Our task is to find, among 11 crystals that contain gold, a crystal whose density is 18.47 g/cm³, within 0.30 g/cm³. Each candidate is calculated in turn with EAM, using LAMMPS.

The following table gives the mean atomic mass of all candidates, known before the search begins.

```
candidate          mean atomic mass (u)
FeNi4Au2 (R-3m)                   97.79
AgAuPt2 (Pmm2)                   173.75
CoCuAu2Pd2 (Pm)                  121.54
Au5W3 (Im-3m)                    192.05
Au5Mo (P-3m1)                    180.13
CuAu (CsCl type)                 130.26
AuPd2Pt12 (C2/m)                 183.38
TiAu (CsCl type)                 122.42
AuPt3 (C2/c)                     195.55
AgAuPd2 (Heusler)                129.42
Ta3Au (Pm-3n)                    184.95
```

Among crystals that contain gold, a higher mean atomic mass has mostly gone together with a higher density in earlier results, and this guides our choice.

1. We begin with AuPt3, for which the calculation gives 20.08 g/cm³.
2. Too high, then, and so the next candidate should have a lower mean atomic mass. We take AgAuPt2 (173.75 u) and find 18.33 g/cm³.

This is the crystal we were looking for, and the search ends here after two runs.